## Tuning the density of LiLu4CuAg2S8 (Cm) through the biaxial strain in the (001) plane

The question is at what biaxial strain in the (001) plane the density of LiLu4CuAg2S8 (Cm) equals 6.49 g/cm³, give or take 0.01 g/cm³. Each run is a PBEsol calculation in VASP. Calculations can be done at -2.25, -1.5, -0.75 and 0 % and at no other setting.

We start at 0 % and get 6.32 g/cm³. The value so far is too low. Since stretching a crystal usually lowers its density, the next setting to try is -0.75 %. It gives 6.38 g/cm³.

The last two runs, joined by a straight line, point to about -2.13 %. So the next run is at -2.25 %, the nearest setting available, and it gives 6.49 g/cm³. This meets the target, and we stop.